Finding the biaxial strain in the (001) plane that gives NaLaZr2O6 (I-42m) a chosen volume per atom

At what biaxial strain in the (001) plane does the volume per atom of NaLaZr2O6 (I-42m) come to 14.01 Å³, give or take 0.04 Å³? This search answers the question with PBE calculations run in VASP. Runs are available at -2, -1, 0, +1 and +2 % and at no other settings.

The search opens with a run at 0 %, which gives 13.79 Å³.

The value obtained so far is too low. Since stretching a crystal usually gives it more volume, the next run uses +1 %, which gives 13.99 Å³.

That is within the tolerance, and the search stops here, after two runs in total.